At which biaxial strain in the (0001) plane does the strain normal to the plane of Na2TaNbO6 (R3) reach −1.8 %, within 0.2 %? We answer this with r2SCAN calculations in the unnamed code. The choice is restricted to the settings -3, -1.5, +1.5 and +3 %, since runs are possible at these values only.

The search begins at −3 %, with a result of 2.4 %. So far the value is too high. Since a crystal that is stretched in a plane usually gets thinner across it, the next run moves to the side that this points to, with −1.5 %, and gives 1.1 %. From a linear estimate based on the last two runs, the target lies at about +1.8 %. Running at +1.5 %, the nearest available setting, yields −1.0 %. A straight line through the last two runs reaches the target at about +2.6 %. The nearest available setting is +3 %, which gives −1.8 %. With the result inside the tolerance around the target of −1.8 %, the search is complete.